Which thickness of a film with (100) faces brings the mean nearest-neighbour distance of Ag8Au (I4/mmm) to a set value

For Ag8Au (I4/mmm), the mean nearest-neighbour distance is to be brought to 2.7604 Å, within 0.0030 Å, by choosing the thickness of a film with (100) faces. Calculations with PET-OMAD-S in UPET at different settings settle the question. Here the available settings are 4.3, 8.6, 12.9 and 17.2 Å, and results exist for no others.

Starting at 12.9 Å, the result is 2.8077 Å. The value is above the target, but one run alone does not show the direction, so we try 4.3 Å next and obtain 2.7590 Å. This is within the tolerance, so the search ends here after two runs.